This search targets a volume per atom of 14.04 Å³, within 0.01 Å³, for SrO2 (I4/mmm). The variable is the strain along [100] under uniaxial stress, and HSE06 calculations in the unnamed plane-wave code supply each value. Only the settings -2, -1, 0, +1 and +2 % enter the calculations, so the answer must come from among them.

We begin at 0 % and obtain 13.97 Å³. The search now has a value that is too low. Because stretching a crystal usually gives it more volume, it turns to +2 %, and this run produces 14.10 Å³. The linear estimate from the last two runs points to about +1.1 %. We run the nearest available setting, +1 %, and obtain 14.04 Å³. This is within the tolerance of the target value, so the search ends.